Calculations with revTPSS, carried out in VASP, are used to find the pressure at which LiAgSn2 (P-3m1) has a Fermi velocity of 9.70 ×10⁵ m/s, to within 0.03 ×10⁵ m/s. Before these calculations, the structures were relaxed with PBE. At settings other than 0, 0.5, 1 and 2 GPa, no runs could be done.

The first run, at 0 GPa, gives 9.50 ×10⁵ m/s.

Since the search began at an end of the range and the result there is too low, only one side of the range is left to examine. The calculation at 0.5 GPa gives 9.69 ×10⁵ m/s.

The result therefore agrees with the target of 9.70 ×10⁵ m/s within the tolerance, and no further run is needed.